Among 13 crystals of three elements, the aim is to find a crystal with a heat capacity at 300 K of 12.9 J/(K·mol of atoms), within 0.3 J/(K·mol of atoms). The calculations use PET-OMAD-S in UPET and treat one candidate at a time. Values of the volume per atom for all candidates come from earlier calculations and are shown here.

<table>
<tr><th>candidate</th><th>structure</th><th>volume per atom (Å³)</th></tr>
<tr><td>GaAlN2</td><td>P4/mmm</td><td>8.9</td></tr>
<tr><td>Ga2BiP</td><td>I-42d</td><td>25.0</td></tr>
<tr><td>Ga3InP4</td><td>I-42m</td><td>21.3</td></tr>
<tr><td>Cu3AsSe4</td><td>P-43m</td><td>21.0</td></tr>
<tr><td>Li9BiSb2</td><td>Immm</td><td>17.5</td></tr>
<tr><td>CaRh2Ge2</td><td>I4/mmm</td><td>17.5</td></tr>
<tr><td>SrHBr</td><td>P4/nmm</td><td>20.8</td></tr>
<tr><td>AlHO2</td><td>Pmn2_1</td><td>7.0</td></tr>
<tr><td>Ti3TaC4</td><td>Pm-3m</td><td>10.2</td></tr>
<tr><td>NbCoSb</td><td>half-Heusler</td><td>17.1</td></tr>
<tr><td>Ba4TeS3</td><td>Pm-3m</td><td>34.7</td></tr>
<tr><td>Y3Ag2Ir</td><td>P-3m1</td><td>21.4</td></tr>
<tr><td>LiBeSb</td><td>P4/nmm</td><td>17.4</td></tr>
</table>

Among crystals of three elements, a larger volume per atom has mostly gone with a higher heat capacity at 300 K in earlier results, and the search uses this as a guide.

1. For the first candidate, CaRh2Ge2, the calculated heat capacity at 300 K is 23.7 J/(K·mol of atoms).
2. This is too high, so a crystal with a smaller volume per atom is next: AlHO2, whose volume per atom is 7.0 Å³. It gives 13.0 J/(K·mol of atoms).

The search ends here, as this crystal is the one that was looked for.